Finding the biaxial strain in the (010) plane at which Cd7HgS8 (Cm) reaches a target volume per atom

The task is to bring the volume per atom of Cd7HgS8 (Cm) to 25.253 Å³, within 0.020 Å³, by changing the biaxial strain in the (010) plane. Each run is a CHGNet 0.3.0+D3(BJ) calculation in the chgnet package. Only a fixed set of settings can be used. These are -2, -1, 0, +1 and +2 %.

The first run, at 0 %, gives 25.402 Å³. So far the result is too high. Because stretching a crystal usually gives it more volume, the next setting is −2 %. It gives 25.121 Å³. A linear estimate puts the target at about −1.1 %. We choose the nearest setting, −1 %. The run gives 25.259 Å³. That is within the tolerance, so the search stops here.